**The hunt through crystals that contain palladium for a given elastic constant C11**

Among 14 crystals that contain palladium, we look for one whose elastic constant C11 is 259 GPa, give or take 5 GPa, using PET-MAD-S 1.6 in UPET 0.3.1 to calculate one candidate after another. Earlier calculations supply one number per candidate, the volume per atom:

| candidate | volume per atom (Å³) |
|---|---|
| CuAuPdSn2 (P3m1) | 18.92 |
| La2CdPd4Pb (P-3m1) | 22.15 |
| ZrPdPb2 (P4/nmm) | 22.53 |
| Al3GaPd4 (R3) | 14.49 |
| YPdGe (half-Heusler) | 21.78 |
| Ta3Pd2 (I4/mmm) | 16.73 |
| AlCuAgPd (F-43m) | 14.27 |
| TiAlAgPd (F-43m) | 15.70 |
| GaPd3Pb2 (R-3m) | 18.94 |
| AgAuPd2Sn2 (P-3m1) | 18.22 |
| BaPd2SeC (P4mm) | 19.88 |
| Ag3Pd3Sn2 (R3m) | 17.30 |
| CdPd2 (P6_3/mmc) | 17.15 |
| Cu2PdO4 (I4_1/a) | 10.30 |

A pattern from earlier results for crystals that contain palladium helps here: those whose volume per atom is larger mostly have an elastic constant C11 that is lower.

The search starts with AlCuAgPd, whose elastic constant C11 turns out to be 135 GPa. The result lies below the target. We move to a crystal with a smaller volume per atom, Cu2PdO4 (10.30 Å³), and get 256 GPa. That is close enough to the target to end the search, after two runs, with this crystal.